# Finding the strain along [100] under uniaxial stress that gives Si5GeN8 (Pm) a chosen uniaxial stress

This example asks at which strain along [100] under uniaxial stress the uniaxial stress of Si5GeN8 (Pm) equals 6.0 GPa, to within 0.6 GPa. We answer it by calculations in VASP with PBE. Calculations are available only at the following settings: -2, -1, +1 and +2 %.

Our starting point is +1 %, which gives 2.8 GPa. The value so far is too low. Since more stretching needs more tensile stress, the next setting should lie on the side this indicates, so we try +2 %. It gives 5.6 GPa. With this, the target of 6.0 GPa is met within the tolerance, and the search is complete.